Goal: find, among 11 crystals of space group Immm, a crystal whose minimum direct gap is 4.1 eV within 0.1 eV. Calculations use LAK in VASP, one candidate at a time. Structures were relaxed beforehand with r2SCAN.

Known mean atomic mass for all candidates:

```
candidate  mean atomic mass (u)
CdPb2S3                  103.83
HgPb2S3                  118.53
Ag2PdO2                   70.83
Sr2PdO3                   54.94
LiC                        9.48
Zr4HfO10                  46.89
RbO                       50.73
ZnPb2S3                   95.99
Sc2Se3                    65.37
ZrTi3O8                   30.23
ZrHf3O8                   62.89
```

For crystals of space group Immm, past results show a higher mean atomic mass usually together with a smaller minimum direct gap. Candidates are picked accordingly.

1. Starting with CdPb2S3, the result is 1.9 eV.
2. Below target, so the next pick is Zr4HfO10, whose mean atomic mass, 46.89 u, is lower. Result: 4.1 eV.

That matches the target within tolerance, and the search ends with this crystal.